**Finding the strain along [100] under uniaxial stress that gives TiPd (Pmma) a chosen Fermi velocity**

The aim is to find the strain along [100] under uniaxial stress at which TiPd (Pmma) has a Fermi velocity of 3.20 ×10⁵ m/s, to within 0.01 ×10⁵ m/s. Each trial setting is calculated with r2SCAN using the unnamed code. Runs are available at -3.6, -2.4, -1.2 and 0 % and at no other settings.

Starting at 0 %, we get a result of 3.22 ×10⁵ m/s.

With the first run at a limit of the range and its value too high, the remaining choices all lie on one side. The run at -2.4 % yields 3.17 ×10⁵ m/s.

Drawing a straight line through the last two points puts the target near -1.0 %. We run the closest available setting, -1.2 %, and obtain 3.20 ×10⁵ m/s.

That is within the tolerance, and the search stops here, after three runs in total.